The task is to find which of 15 crystals that contain iron has a longitudinal speed of sound of 5.785 km/s, within 0.100 km/s. We shall calculate the longitudinal speed of sound with PBEsol in VASP 6.6.1, taking one candidate after another. Before we begin, it helps to look at the mean nearest-neighbour distance of each candidate, known from earlier calculations.

```
candidate     structure  mean nearest-neighbour distance (Å)
FeNi2Pt            Pmma                               2.4646
Fe2Se3S              Pm                               2.2780
Nb2FeRuSb2        P-4m2                               2.5814
FeNiPt2          P4/mmm                               2.6317
Nb4Fe4SbAs3       P-43m                               2.4559
AlFeMo             I4mm                               2.4825
Fe6CoPt          P4/mmm                               2.4605
Fe3GeC            Pm-3m                               1.9999
Fe3Cu        Cu3Au type                               2.4861
TiGaFeCo          F-43m                               2.4812
Fe3NiN            Pm-3m                               2.0097
TiAlFeCo          F-43m                               2.4836
Fe3Sn        Cu3Au type                               2.6460
HfVFe2          Heusler                               2.5729
Sr2HfFeO6         Fm-3m                               2.0646
```

In earlier results for crystals that contain iron, the mean nearest-neighbour distance and the longitudinal speed of sound mostly move in opposite directions, with a larger mean nearest-neighbour distance going with a lower longitudinal speed of sound. This tells us which candidate to pick.

Our first calculation is for Fe2Se3S, and it gives 6.462 km/s. The result is above the target, so the next candidate should have a larger mean nearest-neighbour distance. We choose Nb4Fe4SbAs3, with 2.4559 Å, and get 6.270 km/s. That is too high, so we pick a crystal with a larger mean nearest-neighbour distance: Nb2FeRuSb2, whose mean nearest-neighbour distance is 2.5814 Å. It gives 5.663 km/s. A straight line through the last two results puts the target at a mean nearest-neighbour distance of about 2.5562 Å. Of the crystals left, HfVFe2 comes nearest, with 2.5729 Å, and it gives 5.095 km/s. Against the rule of thumb, HfVFe2 takes us further from the target. This shows that mean nearest-neighbour distance is not the only thing that matters, but we continue. Since the value is too low, we look for a smaller mean nearest-neighbour distance. FeNi2Pt has 2.4646 Å, and its result is 5.353 km/s. The result is below the target, so the next candidate should have a smaller mean nearest-neighbour distance. We choose Fe6CoPt, with 2.4605 Å, and get 5.691 km/s. This lies within the tolerance, so we have found our crystal after six runs.